For Sr2TiRuO6 (P4/mmm), the question is which biaxial strain in the (001) plane yields a volume per atom of 11.78 Å³ within 0.05 Å³. Calculations with optB88-vdW, carried out in SIESTA 5.4.2, provide the answer. It should be kept in mind that the calculations were restricted to -3, -1.5, 0, +1.5 and +3 %.

A first calculation at 0 % gives a value of 12.21 Å³. The current value is too high, and the physics offers a clear guide here: stretching a crystal usually gives it more volume. Following this, the search turns to -3 %, where the value is 11.75 Å³.

This meets the target of 11.78 Å³ within the tolerance, which concludes the search after two runs. Interpolated between the runs, the setting for exactly 11.78 Å³ is about -2.80 %.